Among 10 crystals of space group C2/m, we search for one with a formation energy of -0.450 eV/atom, within 0.060 eV/atom, calculating each candidate in turn with PBE in the unnamed plane-wave code. Earlier work has calculated the mean nearest-neighbour distance for all candidates. The table lists them.

| candidate | mean nearest-neighbour distance (Å) |
|---|---|
| AgAuPd2 | 2.848 |
| Fe3Ni2Pt | 2.564 |
| Hf2Nb5N7 | 2.196 |
| Cd2As2O7 | 1.805 |
| VNi4Mo | 2.529 |
| Ni5Pt | 2.532 |
| Y2Sc3AlN6 | 2.220 |
| Al5Ni4Cu | 2.428 |
| Ba2PbBiO6 | 2.306 |
| FeSi | 2.348 |

Earlier data on crystals of space group C2/m suggest that the mean nearest-neighbour distance and the formation energy rise together: a larger mean nearest-neighbour distance mostly comes with a higher formation energy. The choice of candidates follows this.

The search starts with Ni5Pt. Its formation energy is -0.041 eV/atom.

That is too high, so we pick a crystal with a smaller mean nearest-neighbour distance: FeSi, with 2.348 Å. It gives -0.343 eV/atom.

A straight line through the last two results puts the target at a mean nearest-neighbour distance of about 2.283 Å. Of the remaining candidates, Ba2PbBiO6 comes nearest with 2.306 Å, and it gives -1.751 eV/atom.

After three runs, the search ends without a match. The results so far and the rule that guides the search put the mean nearest-neighbour distance of the wanted crystal between 2.306 Å and 2.348 Å, yet none of the untried candidates falls in that range. The closest result belongs to FeSi, at -0.343 eV/atom.